**Matching a target mean nearest-neighbour distance within crystals of three elements**

The search looks among 12 crystals of three elements for one with a mean nearest-neighbour distance of 2.282 Å, to within 0.030 Å. Candidates are calculated one after the other with LDA in VASP 6.6.1. The candidates and their known mean atomic mass are as follows:

```
candidate,structure,mean atomic mass (u)
NiPdSi4,P4/mmm,46.24
CoSb6Se2,P-62m,105.27
TiNbGa2,Pmmm,70.05
YScN2,Pmmn,40.47
Al3InN4,Pmm2,31.47
Ta3SiB2,P-3m1,98.76
Zn3SeS2,Cm,56.54
AlBiO3,cubic perovskite,56.79
MgPbSe2,P3m1,97.36
TiNbN2,P4/mmm,42.20
Sc2AlBi3,P-6m2,123.97
ZrNb4N5,R-3m,53.29
```

The choice is guided by a trend seen in earlier results for crystals of three elements: those with a higher mean atomic mass mostly show a larger mean nearest-neighbour distance.

First, NiPdSi4 is calculated. Its mean nearest-neighbour distance is 2.366 Å. To bring the value down, a crystal with a lower mean atomic mass is chosen: YScN2, at 40.47 u. It gives 2.268 Å. Since the value is within the tolerance, this crystal is the answer, and no further crystals need to be checked.